We sought the pressure at which the lattice parameter a of TiAl3 (I4/mmm) reaches 3.738 Å, within 0.004 Å, using r2SCAN calculations in the unnamed code. Only the settings 0, 3, 6 and 9 GPa are accessible in the present set of runs.

Our initial setting of 0 GPa gives 3.823 Å. At this stage the result was too high. It is known that pressure usually shortens the lattice parameters, so 6 GPa was chosen next, giving 3.764 Å. A straight line through the last two runs reaches the target at about 8.6 GPa. The nearest available setting, 9 GPa, gives 3.739 Å. Since this result is within the tolerance, no further runs were needed. In total, the search took three runs.